Runs with GFN1-xTB in tblite were carried out on Si4GeSnN8 (Pm) to find the biaxial strain in the (001) plane that gives a mean nearest-neighbour distance of 1.8029 Å, within 0.0009 Å. For this question, results can be obtained at -1.5, 0, +1.5 and +3 % only.

A first run was made at +3 %, giving 1.8092 Å. It is known that stretching a crystal usually moves its atoms apart. As the current value is too high, 0 % is chosen for the next run, and a value of 1.7969 Å is obtained. A linear estimate from the last two runs places the target near +1.5 %. The closest available setting is +1.5 %, where 1.8031 Å was obtained. As the target is reached within the tolerance, the search is stopped. Three runs were made in all.